Search for the biaxial strain in the (0001) plane at which Al2SeS (P-6m2) reaches a target density

The density of Al2SeS (P-6m2) is to reach 3.06 g/cm³, within 0.01 g/cm³, by choice of the biaxial strain in the (0001) plane. Runs use PBE+D3(BJ) in VASP. Calculations can be run at -1.6, -0.8, 0, +0.8 and +1.6 % only.

Starting at 0 % gives 2.99 g/cm³. So far the result is too low, and because stretching a crystal usually lowers its density, the search moves to −0.8 %: 3.03 g/cm³. By a straight line through the last two runs, the target lies near −1.40 %. At −1.6 %, the nearest available setting, the result is 3.07 g/cm³. This meets the target within the tolerance. The search ends after three runs.